One candidate at a time, the formation energy is calculated with PBE in CP2K until one of 10 crystals that contain tin gives -0.651 eV/atom within 0.060 eV/atom. Earlier calculations give the following volume per atom for the candidates.

```
candidate,structure,volume per atom (Å³)
SiGe2Sn3O12,P2,15.99
Si4GeSnN8,Pm,11.99
Ge2SnO6,C222,18.82
SnSO,P2_13,16.82
Si5GeSn2,Pm,24.44
Sn2TeS3,C2,33.81
Ge2SnS4O2,P1,22.83
Si11Sn,C2,21.48
CdSnO3,Pnma,12.93
Ba2NbSnO6,P4/mmm,15.29
```

Earlier results for crystals that contain tin show that a larger volume per atom mostly goes with a higher formation energy. This guides the choice of the next candidate. For Ba2NbSnO6, calculated first, the result is -2.451 eV/atom. A larger volume per atom should raise the result. Candidate Sn2TeS3 (33.81 Å³) gives -0.236 eV/atom. Since the value is above the target, Si5GeSn2 follows, with its smaller volume per atom of 24.44 Å³. It gives 0.119 eV/atom. The value for Si5GeSn2 went the wrong way. The volume per atom is evidently not the only factor. A smaller volume per atom should lower the result. Candidate SnSO (16.82 Å³) gives -0.651 eV/atom. That matches the target within tolerance. The search ends with this crystal.